The aim is to find the pressure at which the density of GaN (wurtzite) equals 6.27 g/cm³, within a tolerance of 0.01 g/cm³. The calculations use PBEsol in ABINIT. The set of settings at which calculations were possible is limited to 0, 1.5, 3, 4.5 and 6 GPa.

At 3 GPa, the initial run yields 6.18 g/cm³. Given that the present result is too low, and given that pressure raises the density, the appropriate next setting is 4.5 GPa. It gives 6.23 g/cm³.

On a linear estimate from the last two points, the target should be reached at roughly 5.7 GPa. At 6 GPa, the nearest setting available, the calculation gives 6.27 g/cm³. The result is therefore within the tolerance, and the search concludes.